The question is which of 15 crystals of space group C2/c has a band gap of 3.483 eV, within 0.300 eV. We calculate the band gap one candidate at a time with HSE06@PBE in GPAW 26.7.0. We did not relax the structures in this step. That had already been done with r2SCAN.

Each candidate's mean atomic mass is known beforehand and is listed here.

| candidate | mean atomic mass (u) |
|---|---|
| NaMgBO3 | 17.7 |
| CaC2 | 21.4 |
| Na3BS3 | 25.1 |
| Zn3Al2N4 | 34.0 |
| NaAlSi2O6 | 20.2 |
| SiGe2 | 57.8 |
| Al2SiO5 | 20.3 |
| Cd2P3I | 74.1 |
| PdP2 | 56.1 |
| K2P4S7 | 32.8 |
| KSbS2 | 56.2 |
| MgSiO3 | 20.1 |
| Na3BSe3 | 45.2 |
| YTaS4 | 66.3 |
| K2Bi4S7 | 87.6 |

For crystals of space group C2/c, earlier results point to a trend: as the mean atomic mass goes up, the band gap mostly goes down. So a higher mean atomic mass suggests a smaller band gap, and we pick accordingly.

We start with NaAlSi2O6. Its band gap is 7.442 eV.

The result is above target, so a higher mean atomic mass is called for. SiGe2 has 57.8 u and comes out at 0.992 eV.

A linear estimate from the last two points lands at about 43.3 u for mean atomic mass. The closest remaining candidate is Na3BSe3 (45.2 u), which gives 3.040 eV.

The result is below target, so a lower mean atomic mass is called for. K2P4S7 has 32.8 u and comes out at 2.384 eV.

The result for K2P4S7 goes the opposite way from what the rule of thumb suggests. Clearly more than mean atomic mass is at play here. We keep going. Since the value is too low, we try CaC2, which has a lower mean atomic mass of 21.4 u. Result: 3.291 eV.

That matches the target of 3.483 eV, and the search ends with this crystal.